# Finding the biaxial strain in the (001) plane that gives Nb3V2N5 (I4/mmm) a wanted volume per atom

At which biaxial strain in the (001) plane does the volume per atom of Nb3V2N5 (I4/mmm) reach 9.665 Å³, within 0.010 Å³? We answer this with PBEsol calculations in VASP. The choice is limited to -1.5, -1, -0.5 and 0 %, the only settings at which runs can be made.

The first run, at −0.5 %, gives 9.726 Å³. So far the result is too high. We know that stretching a crystal usually gives it more volume, so we move to −1 % and get 9.659 Å³.

9.659 Å³ at −1 % meets the target. In total we needed two runs. Between the runs, exactly 9.665 Å³ would lie at about −0.955 %, by interpolation.